The question is at which pressure the band gap of HfSn3O8 (P-4m2) reaches 2.2 eV, within 0.1 eV. I answer it with SCAN calculations in VASP. Before these calculations, all structures had been relaxed with PBE. Only the following settings can be run: 0, 4, 8 and 16 GPa.

The first run, at 8 GPa, gives 1.9 eV. That is too low, and one run does not tell me which direction to go, so I tried 16 GPa next. It gives 2.2 eV. This is close enough to the target of 2.2 eV, and the search ends after two runs.